## Tuning the shear modulus of Pt (fcc) by share of Pt replaced by Au

The aim is to determine at which share of Pt replaced by Au the shear modulus of Pt (fcc) reaches 38.70 GPa, within 2.00 GPa. This is addressed with calculations at the SevenNet-l3i5 level in SevenNet. Calculations are available only at 0, 12.5, 50, 75 and 100 %.

The search begins at 0 %, where the result is 56.77 GPa. A value that is too high at the very edge of the range leaves only one direction open. Accordingly, 50 % is tried next, with a result of 39.65 GPa. This lies within the tolerance, and no further runs are required.